The task is to find, among 12 crystals that contain tin, a crystal whose effective electron mass is 0.390 mₑ to within 0.010 mₑ. Each candidate is calculated separately using SIESTA with PBEsol.

Here are the known values of the band gap for the candidates, taken from earlier calculations.

| candidate | structure | band gap (eV) |
|---|---|---|
| Sr2ZrSnO6 | P4/m | 2.964 |
| ZrSnO3 | P4mm | 1.301 |
| ZrSnPb2O6 | P4mm | 2.216 |
| SrLa2SnO6 | P2_1/c | 1.478 |
| Mg2ZrSnO6 | I4/m | 2.134 |
| MgZnSn2O6 | R3 | 1.692 |
| CsTlSn2Cl6 | P4/mmm | 0.551 |
| Mg4SnTeSe4 | R3m | 0.513 |
| SiGe3Sn2N8 | Cm | 0.844 |
| Ge2SnO4 | Pbam | 1.325 |
| ZrHf2SnO8 | C2/m | 2.233 |
| HfSnO4 | P4/nbm | 2.640 |

For crystals that contain tin, the effective electron mass is mostly larger where the band gap is larger, according to earlier results. This guided my choice.

The first calculation, for Mg2ZrSnO6, gives 0.308 mₑ. Since the result is too low, I moved to ZrHf2SnO8, whose band gap is larger at 2.233 eV. The result is 1.236 mₑ. Since the result is too high, I moved to ZrSnPb2O6, whose band gap is smaller at 2.216 eV. The result is 0.394 mₑ. I therefore ended the search here, since this is the crystal I set out to find.